CoSi (CsCl type): finding the share of Si replaced by Ge that gives a chosen volume per atom

Which share of Si replaced by Ge brings the volume per atom of CoSi (CsCl type) to 10.752 Å³, within 0.090 Å³? Calculations with PET-OMat-S, carried out in UPET, settle this. Only the settings 0, 25, 50, 75 and 100 % can be computed.

A first calculation at 75 % gives 12.096 Å³. The result lies above the target. A single run cannot reveal the trend, so the next run is at 50 %. The value there is 11.656 Å³. The target is still ahead. The next setting, 25 %, gives 11.232 Å³. A further step in the same direction is needed. The run at 0 % gives 10.800 Å³. This lies within the tolerance. The search ends here.